The aim is to find, among 14 crystals that contain cadmium, a crystal with an elastic constant C33 of 112.72 GPa, to within 5.00 GPa. Each candidate is calculated in turn with PBEsol in VASP.

I start from the formation energies of the candidates, which earlier calculations provide:

```
candidate	formation energy (eV/atom)
CdSnO3 (R32)	-1.48
MgZn2CdO4 (P3m1)	-1.64
Cd2TeSe (P3m1)	-0.45
MgCd2Te3 (P3m1)	-0.53
HgCdSe2 (P-4m2)	-0.38
MgCdTe2 (P3m1)	-0.60
MgZn2CdS4 (P3m1)	-0.89
HgCdSe2 (P3m1)	-0.37
Cd4TeSe2S (P-42m)	-0.51
MgZn2Cd3S6 (P3m1)	-0.79
Cd3HgS4 (P-4m2)	-0.51
MgCdSe2 (R-3m)	-0.85
Mg2Cd2TeSe3 (P3m1)	-0.79
SrCd2P2 (P-3m1)	-0.61
```

I rely on a trend from earlier results for crystals that contain cadmium: those whose formation energy is higher mostly have an elastic constant C33 that is lower.

My first run is for Cd3HgS4. The elastic constant C33 is 72.99 GPa.

The result is below the target. Next is MgCdSe2, whose formation energy is lower at -0.85 eV/atom. It gives 113.87 GPa.

This crystal meets the target, which ends the search after two runs.